I search 10 films with (010) faces for a minimum direct gap of 0.7 eV, within 0.1 eV. Each candidate gets its own LDA calculation in CP2K.

From earlier calculations, the candidates have the following values of mean nearest-neighbour distance.

```
candidate        crystal structure                     film  mean nearest-neighbour distance (Å)
CdSiN2(010)                 Pna2_1                   13.3 Å                               1.8329
GeSnS2(010)                     Cm                    5.9 Å                               2.4043
K3S2Cl3O7(010)                   –    8 Å, S at the surface                               1.7939
AlIn2P3(010)                    Cc                    3.5 Å                               2.3775
Al2In2BAs5(010)                 Cm                    7.9 Å                               2.3083
AlGa2N3(010)                  Immm                    4.2 Å                               2.0333
Ga3As2P(010)                  Imm2                   11.8 Å                               2.3649
Al2GaN3(010)                     –  14 Å, Al at the surface                               1.8598
Sn3Te2Se(010)                 C2/m                   13.1 Å                               2.8620
Al2GaAs2P(010)                Imm2                    5.9 Å                               2.3813
```

The choice follows a trend from earlier results for films with (010) faces: a larger mean nearest-neighbour distance mostly comes with a smaller minimum direct gap.

My first calculation is for CdSiN2(010) and gives 1.9 eV.

That is too high, so I take a crystal with a larger mean nearest-neighbour distance next: Al2In2BAs5(010), whose mean nearest-neighbour distance is 2.3083 Å. It gives 0.9 eV.

Going by a straight line through the last two results, the target lies near a mean nearest-neighbour distance of 2.4034 Å. The closest remaining candidate is GeSnS2(010), at 2.4043 Å, which gives 0.7 eV.

It falls within the tolerance, so this crystal is the one, found after three runs.